At which pressure does the minimum optical phonon frequency of GaBPN (P3m1) reach 144.1 cm⁻¹, within 0.5 cm⁻¹? We answer this with PBEsol calculations in GPAW. The calculations can be set up for the following settings and no others: 0, 5, 10 and 15 GPa.

The first run, at 0 GPa, gives 153.7 cm⁻¹. The first result, taken at an end of the range, was too high. This leaves only one direction open. Running with 5 GPa gives 151.0 cm⁻¹.

A straight line through the last two runs reaches the target at about 17.8 GPa. The nearest available setting is 15 GPa, which gives 144.2 cm⁻¹. The value is close enough to the target, so the search ends after three runs.